## PbTe (rock salt): determination of the pressure required for a specified band gap

At what pressure does PbTe (rock salt) have a band gap of 1.07 eV, within 0.01 eV? This is determined by calculation, using HSE06@PBE in GPAW. The geometries used here are those obtained from an earlier relaxation with r2SCAN. Only the settings 0, 0.5, 1 and 2 GPa are available for calculation.

The initial run was made at 0 GPa and gave 1.14 eV. Because the first setting was at the edge of the range and its value was too high, the remaining settings all lie in one direction. 0.5 GPa follows and returns 1.12 eV. A straight line through the last two runs suggests 1.75 GPa. The nearest setting that can be used is 2 GPa, giving 1.04 eV. A straight line through the last two runs reaches the target at about 1.44 GPa. The nearest available setting is 1 GPa, which gives 1.09 eV. The bracketing settings 1 GPa and 2 GPa are neighbours, and neither brings the result within tolerance of the target, which is 1.07 eV. Of the two, 1 GPa is closer, at 1.09 eV. A linear fit between them meets the target at approximately 1.40 GPa.